## What pressure gives ZrHf2SnO8 (Cmmm) the band gap we are after

The question was at which pressure the band gap of ZrHf2SnO8 (Cmmm) reaches 4.62 eV, to within 0.01 eV. I've tried to answer it with HSE06@PBE calculations in GPAW 26.7.0. The crystal structures themselves come from an earlier relaxation with PBE. Bear in mind that the only settings available for runs are 0, 1.5, 3 and 6 GPa.

I started at 0 GPa, which gave 4.52 eV. The opening run took the setting at one limit of the range and fell short. Every remaining candidate therefore lay on one side, and 1.5 GPa came next, giving 4.57 eV.

Drawing a straight line through the last two results gives about 3.0 GPa for the target. The closest setting I could use was 3 GPa, and there the result was 4.62 eV. That falls within the tolerance, so no further runs were needed.